The question addressed here is what thickness of a hydrogen-capped film with (111) faces gives Si (diamond) a band gap of 1.085 eV, allowing a deviation of 0.030 eV. It is answered by calculations with TPSS in VASP 6.6.1. All calculations start from structures relaxed with PBE. Only the following settings can be computed: 6.3, 9.5, 12.6 and 15.8 Å.

The value obtained at 9.5 Å, the starting point, is 1.230 eV. This is above the target. Since a single run does not show which direction to take, a second run is made at 12.6 Å, giving 1.087 eV. This value meets the target within the tolerance, and the search is therefore complete.